**Selecting from crystals that contain tin a crystal with a chosen mean nearest-neighbour distance**

Which of 12 crystals that contain tin reaches a mean nearest-neighbour distance of 2.61 Å, within 0.03 Å, is settled by calculation. With PBE in VASP 6.6.1, the candidates are treated one at a time. What we know in advance is the mean atomic mass of each candidate, shown in the table below.

```
candidate           mean atomic mass (u)
BaHfSnPbO6 (I-4)                    73.8
Pt6SiSn2 (P-6)                     159.6
KSn2Cl5 (I4/mcm)                    56.7
GeSn6C5 (P31m)                      70.4
CdCu2SnTe4 (I-42m)                 108.6
Ge2SnS3 (Cm)                        60.0
MgTiGeSnO6 (R3)                     36.0
TiSi2SnO8 (Pm)                      29.2
CaSn2Pb (P4/mmm)                   121.2
HfSn3O8 (P-42m)                     55.2
Zn3Sn5SeS7 (P3m1)                   68.3
LiAgSnAs2 (P-4m2)                   76.7
```

In earlier results for crystals that contain tin, the crystals whose mean atomic mass is higher mostly have a mean nearest-neighbour distance that is larger. This trend guides the choice.

The search starts with BaHfSnPbO6. Its mean nearest-neighbour distance is 2.22 Å. The result lies below the target. We therefore turn to a crystal with a higher mean atomic mass, namely CaSn2Pb (121.2 u), and obtain 3.42 Å. A linear estimate from the last two results places the target near a mean atomic mass of 89.2 u. The closest candidate left is LiAgSnAs2, with 76.7 u. It yields 2.67 Å. After three runs, the search stops here with nothing found. Read together with the rule that guided the choice of candidates, the results place the mean atomic mass of the wanted crystal between 73.8 u and 76.7 u. No candidate that remains untried has a mean atomic mass in that interval, and the nearest value obtained was 2.67 Å, for LiAgSnAs2.